We seek a crystal with a minimum direct gap of 1.51 eV, within 0.05 eV, among 10 crystals of space group I-4. Each candidate is calculated in turn with r2SCAN, using GPAW.

The mean nearest-neighbour distance of every candidate is known from earlier calculations. The following table collects these values.

```
candidate   mean nearest-neighbour distance (Å)
In2CdSe4                                 2.6121
ZnCu2SiS4                                2.2131
Al2CuAgTe4                               2.6305
Al4SeC2S                                 2.0820
Ga2CdSe4                                 2.4581
ZrAlAgTe4                                2.6757
Al2CdSe4                                 2.4383
Ga2HgS4                                  2.3364
InCuGeSe4                                2.4223
Zr2HfTiO8                                1.9760
```

For crystals of space group I-4, the minimum direct gap has mostly decreased as the mean nearest-neighbour distance increased in earlier results. The choice of the next candidate follows this pattern. Zr2HfTiO8 is calculated first. The result is 3.99 eV. The result is above the target. Moving to a larger mean nearest-neighbour distance leads to ZrAlAgTe4, whose mean nearest-neighbour distance is 2.6757 Å. The calculation gives 1.52 eV. This is the crystal that was looked for. No further candidate needs to be examined.